The question is at which share of S replaced by Se the lattice parameter a of CdS (zinc blende) reaches 5.853 Å, within 0.010 Å. Calculations with PBEsol+D3 in SIESTA 5.4.2 provide the answer. Calculations are available only at 0, 25, 50, 75 and 100 %, so the search is confined to these settings.

The search begins at 50 %, where the value is 5.915 Å. The result lies above the target. To find out which way to go, a further run at 100 % was performed, which gives 6.041 Å.

Drawing a straight line through the last two points suggests a setting of about 25 %. The calculation at 25 %, the nearest possible value, gives 5.852 Å. This is close enough to the target of 5.853 Å, and the search ended after three runs.